**Tuning the strain normal to the plane of TiW4 (Fmmm) by biaxial strain in the (001) plane**

This section determines the biaxial strain in the (001) plane for which TiW4 (Fmmm) has a strain normal to the plane of 0.879 %, with a tolerance of 0.200 %. The calculations were done with UPET at the PET-OMat-S level. Permitted settings for the runs: -1.6, -0.8, +0.8 and +1.6 %.

At -1.6 %, the calculated value is 1.515 %.

The last value is too high. Because a crystal that is stretched in a plane usually gets thinner across it, the search moves to -0.8 %. The result there is 0.754 %.

The target is reached at -0.8 % (0.754 %), after two runs.

For exactly 0.879 %, interpolation between the runs gives a setting of about -0.931 %.